**The biaxial strain in the (001) plane needed for a given density of NiAg2Sn (Pm)**

Here I looked for the biaxial strain in the (001) plane that gives NiAg2Sn (Pm) a density of 9.33 g/cm³, allowing a deviation of 0.01 g/cm³. All runs used PET-OMat-S in UPET. Keep in mind that we can only run the calculations at 0, +0.75, +1.5 and +2.25 %, so the answer has to be one of those settings.

A first run at 0 % gives 9.45 g/cm³.

The current result is too high, and stretching a crystal usually lowers its density. Putting those two together, the next setting to try was +1.5 %. It gave 9.33 g/cm³.

Since this is within the tolerance, the search is finished, with two runs in total.